The aim is to find the pressure at which the minimum direct gap of AgCl (rock salt) equals 3.40 eV to within 0.02 eV. Calculations were performed with PBE in SIESTA. Within this data set, the setting takes the values 0, 2, 4, 6 and 8 GPa only.

The initial calculation at 0 GPa yields 3.09 eV.

An end setting was used first and its value is too low. Only one side is left to search, and 4 GPa comes next, with 3.31 eV.

Drawing a straight line through the last two points places the target at about 5.6 GPa. The run at 6 GPa, the nearest available setting, gives 3.40 eV.

The result agrees with the target of 3.40 eV within the tolerance, so no further runs were made.